## Tuning the mean nearest-neighbour distance of SnPb2Se3 (I4/mmm) through the pressure

Sought is the pressure at which SnPb2Se3 (I4/mmm) has a mean nearest-neighbour distance of 3.008 Å (within 0.004 Å). Calculations with PBE in GPAW 26.7.0 are used for this. No settings other than 0, 1, 2 and 4 GPa are accessible for the runs.

First, 1 GPa is tried. This gives 3.029 Å. It is known that pressure usually brings the atoms closer together. With the current value too high, the search was therefore moved to 4 GPa, which gave 2.976 Å. The last two runs are joined by a straight line, which meets the target at about 2.2 GPa. The nearest setting, 2 GPa, gives 3.010 Å. The target of 3.008 Å is reached within the tolerance. No further settings were tried.